The search concerns PbSe (rock salt) and asks which uniaxial strain along z brings its shortest interatomic distance to 3.029 Å, within 0.005 Å. The answer is obtained from r2SCAN calculations in the unnamed code. Calculations are available only at -3, -2.5, -2, -1.5, -1, -0.5 and 0 %.

A first calculation at 0 % yields 3.089 Å. Because stretching a crystal usually moves its atoms apart, a value that is too high points to -1.5 % as the next setting. This run gives 3.043 Å. A straight line through the two most recent results suggests the target near -1.96 %. The closest available setting is at -2 %, and there the value is 3.027 Å. This satisfies the tolerance. The search therefore ends, having required three runs in total.